Which of 15 crystals that contain tin has a Young's modulus of 121 GPa, within 8 GPa? We calculate the Young's modulus with PET-OMat-S in UPET, one candidate at a time.

From earlier calculations, the mean nearest-neighbour distance of each candidate is known:

| candidate | structure | mean nearest-neighbour distance (Å) |
|---|---|---|
| SiGeSn2N4 | Pmc2_1 | 1.9157 |
| Si3Ge8SnPb2 | Cm | 2.5058 |
| Sn2PbC3 | P3m1 | 2.2134 |
| Si5SnC6 | R3 | 1.9155 |
| Si4Ge6SnPb | P1 | 2.4554 |
| Co2AgSn | Heusler | 2.6599 |
| Si4GeSn2C5 | Pm | 1.9725 |
| In4CuAuSn4 | C2 | 2.8021 |
| AuSnBi | P3m1 | 2.8367 |
| MgZnSn | half-Heusler | 2.7980 |
| MnNi2Sn | Heusler | 2.6166 |
| Si5Sn | Imm2 | 2.3982 |
| MnSnSbAsO8 | Cm | 1.8472 |
| GaCu6Sn | P-6m2 | 2.6082 |
| NiPdSn2 | P-3m1 | 2.6472 |

In crystals that contain tin, mean nearest-neighbour distance and Young's modulus mostly move in opposite directions: a larger mean nearest-neighbour distance goes with a lower Young's modulus. Earlier results show this, and we use it here.

The first candidate is SiGeSn2N4. Its Young's modulus comes out at 182 GPa. Since the result is too high, we choose a crystal with a larger mean nearest-neighbour distance. This is Sn2PbC3, at 2.2134 Å. Its result is 184 GPa. The result for Sn2PbC3 moved away from the target. This goes against the rule of thumb. So mean nearest-neighbour distance is not all that counts. The search goes on. Since the result is too high, we choose a crystal with a larger mean nearest-neighbour distance. This is Si4Ge6SnPb, at 2.4554 Å. Its result is 91 GPa. From a straight line through the two most recent points, a mean nearest-neighbour distance of about 2.3773 Å is expected to meet the target. Among those left, Si5Sn (2.3982 Å) is nearest, and its result is 120 GPa. So the search ends with this crystal, close enough to 121 GPa.